The question here is at which pressure the volume per atom of In2NiCu2Ag3 (R3m) comes within 0.07 Å³ of 13.91 Å³. I answered it with PET-OMAD-S calculations in UPET. Calculations are possible at 0, 5, 10, 15 and 20 GPa only, and at no other setting.

At 20 GPa, the first run gives 13.73 Å³. So far the value is too low. Since pressure lowers the volume per atom, I moved to 10 GPa, which gives 14.46 Å³. Since the target falls between the results at 10 GPa and 20 GPa, the next run was at 15 GPa, between the two. The result is 14.07 Å³. The target of 13.91 Å³ lies between the results for 15 GPa and 20 GPa, two neighbouring settings, but neither result is within the tolerance. The closer of the two is 15 GPa, with 14.07 Å³. A straight line between the two results reaches 13.91 Å³ at about 17.4 GPa.